The aim is to find, among 11 crystals that contain gallium, one with a density of 4.12 g/cm³ (tolerance 0.10 g/cm³). Candidates are calculated one by one using PET-OMat-S in UPET. The mean atomic mass of each candidate is already known and is listed below.

```
candidate        structure  mean atomic mass (u)
ZnGa2Te4             I-42m                 102.2
La2TiGaO6           P4/mmm                  49.1
AlGaIn2As2P2          Pmm2                  67.3
GaB4P5                  Cm                  26.8
K2Mg3Ga3               R3m                  45.0
Nb2GaCoS2               Pm                  63.1
ZrGaAu        half-Heusler                 119.3
AlGa2In3P6              C2                  58.1
AlGa5As6                Cm                  68.8
MgGa2S4               Cccm                  41.7
AlGa3Sb2As2           P3m1                  78.7
```

For crystals that contain gallium, earlier results link a higher mean atomic mass to a higher density in most cases, so candidates were chosen with this in mind.

Starting with AlGa3Sb2As2, the calculated density is 4.84 g/cm³. With the result too high, the next choice is AlGa5As6, which has a lower mean atomic mass (68.8 u). The calculation gives 4.80 g/cm³. The value is above the target, so AlGa2In3P6 is chosen for its lower mean atomic mass of 58.1 u. Its result is 4.10 g/cm³. That matches 4.12 g/cm³ closely enough, so the search stops after three runs.